Search over biaxial strain in the (11-20) plane for a target volume per atom in Y2O3 (P-3m1)

For Y2O3 (P-3m1), we searched for the biaxial strain in the (11-20) plane at which the volume per atom equals 13.61 Å³ to within 0.02 Å³, using MS2 as implemented in VASP 6.6.1. Only the settings 0, +1, +2 and +3 % are accessible in these calculations.

The search begins at 0 %, with a result of 13.46 Å³. Our value is too low. We know that stretching a crystal usually gives it more volume, so the next setting to try is +2 %, and it yields 13.75 Å³. A straight line through the last two runs reaches the target at about +1.0 %. The nearest available setting is +1 %, which gives 13.60 Å³. That result lies within the tolerance, so the search stops after three runs.

The following table gives the complete list of runs, kept in the order in which they were done.

| strain (%) | volume per atom (Å³) |
|---|---|
| 0 | 13.46 |
| 2 | 13.75 |
| 1 | 13.60 |